## Which of the crystals that contain germanium meets a target effective electron mass

We look for the crystal among 13 crystals that contain germanium whose effective electron mass is 0.31 mₑ, within 0.02 mₑ, and calculate the effective electron mass of one candidate at a time with PBEsol in VASP.

Earlier calculations supply the band gap for all candidates, and the table below lists them.

```json
[
  {"candidate": "SiGeSnN4 (I2_12_12_1)", "band gap (eV)": 1.634},
  {"candidate": "ZrHfGeSnO8 (Pm)", "band gap (eV)": 2.041},
  {"candidate": "Cd4SiGe3As4P4 (P1)", "band gap (eV)": 0.450},
  {"candidate": "SiGeO4 (P312)", "band gap (eV)": 4.250},
  {"candidate": "Zr2Si3GeN8 (R3m)", "band gap (eV)": 1.198},
  {"candidate": "Na4GeO3 (Cc)", "band gap (eV)": 1.906},
  {"candidate": "HfSiGeSnO8 (Pm)", "band gap (eV)": 1.968},
  {"candidate": "Ti4Pt4SiGe3 (P-43m)", "band gap (eV)": 0.885},
  {"candidate": "SiGeP2O (P2_1)", "band gap (eV)": 0.990},
  {"candidate": "Si3GeO8 (P2/m)", "band gap (eV)": 3.838},
  {"candidate": "NaGaGe2O6 (C2/c)", "band gap (eV)": 2.829},
  {"candidate": "HfSi4GeO12 (C2)", "band gap (eV)": 4.735},
  {"candidate": "HfSiGe4N8 (R3m)", "band gap (eV)": 1.893}
]
```

The choice follows a trend from earlier results for crystals that contain germanium: those with a larger band gap mostly have a larger effective electron mass.

The search starts with Cd4SiGe3As4P4, whose effective electron mass comes out at 0.05 mₑ. Too low, so we pick a crystal with a larger band gap. The choice is Zr2Si3GeN8, at 1.198 eV, which gives 0.22 mₑ. The linear estimate from the two latest results points to a band gap near 1.594 eV. The closest remaining candidate is SiGeSnN4, at 1.634 eV, which yields 0.24 mₑ. From the last two results, a linear estimate places the target at a band gap of about 3.160 eV. We choose NaGaGe2O6, whose band gap of 2.829 eV is nearest, and obtain 0.32 mₑ. This crystal is the one the search looks for, so the search ends.